This section describes a search among 12 crystals of four elements for an effective hole mass of 1.37 mₑ, allowing 0.04 mₑ. Candidates are calculated one at a time with PBE+rVV10L in VASP. These calculations start from structures relaxed with PBE, not with the method used for the properties themselves.

For each candidate, the band gap is already known from earlier calculations, and we list it below.

| candidate | structure | band gap (eV) |
|---|---|---|
| Sr2HfTiO6 | Amm2 | 2.787 |
| Y6ScInN8 | P2/m | 0.491 |
| ScAlGa2N4 | R3m | 1.267 |
| MgAlInO4 | R3m | 2.412 |
| Si6GeSnC8 | Cm | 0.787 |
| CsTlIBr | P4/mmm | 2.741 |
| NaLuSeS | I4_1md | 1.923 |
| Sr2ZrTiO6 | Amm2 | 2.820 |
| ZrHf2Pb3O9 | Cmm2 | 2.185 |
| CsTlHBr | P4mm | 1.729 |
| YScGa2N4 | R3m | 0.727 |
| Ti2GePbO6 | I4mm | 1.661 |

The search is guided by a trend seen in earlier results for crystals of four elements, namely that those with a larger band gap mostly also have a larger effective hole mass.

The search opens with CsTlIBr, which gives 0.60 mₑ.

The result lies below the target, and we therefore turn to a crystal with a larger band gap: Sr2ZrTiO6, whose band gap is 2.820 eV. It gives 1.39 mₑ.

Since the result falls within the tolerance, the search ends with this crystal.